Selection of a crystal by minimum direct gap from crystals that contain nitrogen

Among 11 crystals that contain nitrogen, a crystal with a minimum direct gap of 6.4 eV, within 0.2 eV, was sought. Candidates were calculated one after another with r2SCANh in VASP 6.6.1. Structural relaxation had been carried out earlier with a different method, PBEsol. The known values of mean atomic mass for the candidates were:

| candidate | structure | mean atomic mass (u) |
|---|---|---|
| YScGaN3 | P3m1 | 40.9 |
| HgN2 | C2/m | 76.2 |
| ScN | P6_3/mmc | 29.5 |
| YScAlN3 | P3m1 | 33.8 |
| Ga2InN3 | R3 | 49.4 |
| Si2N2O | Cmc2_1 | 20.0 |
| K6Br3N | Fm-3m | 48.8 |
| Y3Si6N11 | P4bm | 29.5 |
| Sc3Si6N11 | P4bm | 22.9 |
| ScAl2N3 | P3m1 | 23.5 |
| AlN | wurtzite | 20.5 |

Earlier results for crystals that contain nitrogen had shown that those with a higher mean atomic mass mostly had a smaller minimum direct gap. This guided the choice of candidates.

The first candidate, ScAl2N3, gave a minimum direct gap of 4.2 eV.

This was too low, so a crystal with a lower mean atomic mass came next: Si2N2O, with 20.0 u. It gave 6.4 eV.

This crystal was the one sought, and no further candidates were examined.